At which pressure does the lattice parameter b of Si2N2O (Cmc2_1) reach 5.4356 Å, within 0.0100 Å? We answer this with calculations using PBEsol in VASP 6.6.1. Runs can be done at 0, 4, 8 and 12 GPa, and at no other setting.

At 0 GPa, the first run gives 5.5209 Å. At this point the result is too high. It is known that pressure usually shortens the lattice parameters. Applying this, the next setting is 8 GPa, and the run gives 5.3407 Å.

The linear estimate from the last two runs is about 3.8 GPa. At 4 GPa, the nearest available setting, the result is 5.4421 Å. The value is close enough to the target of 5.4356 Å, so no further run is needed.